Among 15 films that contain phosphorus, one with a maximum atomic spin moment of 1.15 μB within 0.09 μB is sought. Candidates are calculated one after another using PBEsol in the unnamed code.

Each candidate's mean nearest-neighbour distance has been determined in earlier calculations. The values are as follows.

```
candidate	crystal structure	film	mean nearest-neighbour distance (Å)
Ba2CuP2O8(001)	C2/m	6.6 Å	1.73
BaMn2P2(101)	I4/mmm	7.2 Å	2.42
FeP(100)	Pnma	10.2 Å	2.20
Mn4BP3(100)	–	10 Å, B at the surface	2.17
Ba2CuP2S2O6(001)	–	13 Å, S at the surface	1.82
Ba3Mn6Sb2P4(101)	–	11 Å, Sb at the surface	2.46
Ba3Mn6As2P4(101)	–	11 Å, As at the surface	2.44
CaFe2P2(100)	I4/mmm	7.6 Å	2.31
MnP(100)	Pnma	5.1 Å	2.27
MnFeP2(010)	Pmn2_1	10.4 Å	2.23
NaMnP(100)	P4/nmm	7.4 Å	2.47
EuZn2P2(11-20)	P-3m1	4.0 Å	2.45
Ba2CuP2Se2O6(001)	–	13 Å, Se at the surface	1.85
Mn4P3Te(100)	–	10 Å, Te at the surface	2.31
Fe2Sb3P(010)	–	13 Å, P at the surface	2.38
```

Among films that contain phosphorus, a larger mean nearest-neighbour distance has in earlier results mostly gone together with a larger maximum atomic spin moment, and the selection follows this relation.

BaMn2P2(101) is taken first and gives 2.55 μB.

The value lies above the target. The search therefore moves to FeP(100), with a smaller mean nearest-neighbour distance of 2.20 Å, and obtains 1.12 μB.

The result matches the target of 1.15 μB within the tolerance, so this is the crystal that was looked for.